The goal is a band gap of 4.20 eV for RbBr (rock salt), give or take 0.02 eV. The question is what pressure gets there. We use LDA calculations in PySCF to find out. These calculations start from structures that were already relaxed with r2SCAN. Runs were possible at a fixed set of settings only. These were 0, 1, 2, 3 and 4 GPa.

A first calculation at 0 GPa gives 3.83 eV.

A value that is too low at an end of the range leaves just one direction to go. So the search moves to 1 GPa. This run gives 3.98 eV.

Fitting a straight line to the last two runs gives about 2.5 GPa. So the next run is at 2 GPa. It gives 4.10 eV.

A straight line through the last two runs hits the target at about 2.8 GPa. The nearest available setting is 3 GPa. It gives 4.20 eV.

That is within the tolerance, and the search ends.